## A target density among crystals that contain aluminium

Here the search runs over 8 crystals that contain aluminium. The aim is a density of 8.49 g/cm³, within 0.20 g/cm³, and each candidate is calculated separately with optB88-vdW in CP2K.

The following table lists the known mean atomic mass of every candidate.

| candidate | mean atomic mass (u) |
|---|---|
| Al2NiPt (P4/mmm) | 76.93 |
| AlB3N4 (Imm2) | 14.43 |
| AlWC2 (P3m1) | 58.71 |
| ZrNb3Al2C2 (P3m1) | 55.99 |
| Ti6AlSiC4 (P-6m2) | 32.53 |
| Al2CoRu (Heusler) | 53.49 |
| AlB7N8 (Pmm2) | 13.42 |
| AlGa4Sb5 (R3m) | 91.47 |

Among crystals that contain aluminium, a higher mean atomic mass has mostly gone together with a higher density in earlier results, and the search makes use of this.

The search starts with AlB7N8. Its density is 2.31 g/cm³. This is too low, so the next candidate should have a higher mean atomic mass: Al2NiPt, with a mean atomic mass of 76.93 u. It gives 9.51 g/cm³. By a linear estimate the target should lie at a mean atomic mass of about 67.93 u. No remaining candidate is closer than AlWC2, at 58.71 u, and its result is 7.65 g/cm³. At this point the search ends without a match. The results so far, together with the rule that guided the search, indicate that the crystal we want should have a mean atomic mass between 58.71 u and 76.93 u. None of the untried candidates falls in that range. The closest result came from AlWC2, at 7.65 g/cm³.